Which of these 11 crystals that contain carbon has a mean nearest-neighbour distance of 2.1835 Å, to within 0.0100 Å? To find out, we calculate the mean nearest-neighbour distance for one candidate at a time, using PBEsol in VASP 6.6.1.

We already know the mean atomic mass of every candidate. It is shown in the table below.

| candidate | structure | mean atomic mass (u) |
|---|---|---|
| Si5PbC6 | P3m1 | 35 |
| Ge3C2 | Imm2 | 48 |
| V2GaC | P6_3/mmc | 46 |
| ZrTi2C3 | I4/mmm | 37 |
| ZrSi5SnC5 | P3m1 | 34 |
| Ta3Al3C5 | Cm | 62 |
| Sc2MnAlC | P4/mmm | 37 |
| Hf3CN2 | P6_322 | 96 |
| WC3O8 | C2 | 29 |
| Ta3Nb3C2N4 | Cm | 75 |
| Si5Ge3PbC3 | Cm | 50 |

When we choose among the candidates, a pattern from earlier results helps. In crystals that contain carbon, those with a higher mean atomic mass mostly also have a larger mean nearest-neighbour distance. The first candidate is Si5Ge3PbC3. Its mean nearest-neighbour distance comes out as 2.0505 Å. Since the value is too low, a crystal with a higher mean atomic mass is chosen next. This is Ta3Al3C5, with 62 u, and it gives 2.0834 Å. Too low. So the next pick has a higher mean atomic mass. Ta3Nb3C2N4, with 75 u, gives 2.1865 Å. This matches the target of 2.1835 Å, so this crystal is the one we were looking for. The search took three runs.